For HfTiO4 (I-4m2), the strain along [001] under uniaxial stress is to be found at which the band gap equals 3.941 eV within 0.008 eV. To this end, a series of calculations is performed in VASP with G0W0@PBE. Prior to these calculations, the crystal structures were relaxed with PBEsol. Runs were possible at -1, 0, +1 and +2 % only, and the discussion below is confined to these settings.

A first run is made at 0 %, yielding 4.013 eV. The result is too high. Since one run alone does not indicate the direction in which to proceed, a further calculation follows at +1 %, which yields 4.058 eV.

From the last two runs, a linear estimate gives about -1.6 %. Of the available settings, -1 % lies closest, and it yields 3.935 eV. The result agrees with the target of 3.941 eV to within the tolerance, so no further runs are required.